This memo describes a search for the biaxial strain in the (001) plane at which SiGeSn2O8 (Pm) has a strain normal to the plane of -2.9 %, within 0.3 %. Each run is a calculation with rigid-ion Morse in LAMMPS 22 Jul 2025. Calculations can be run only at the following settings: -3, -1.5, +1.5 and +3 %.

The search begins at -3 %. The result is 2.9 %. So far the result is too high. It is known that a crystal that is stretched in a plane usually gets thinner across it, and this points to +1.5 % as the next setting. That run gives -1.4 %. A straight line through the last two runs reaches the target at about +3.1 %. The nearest available setting is +3 %, which gives -2.8 %. That result is close enough to -2.9 %, and the search stops.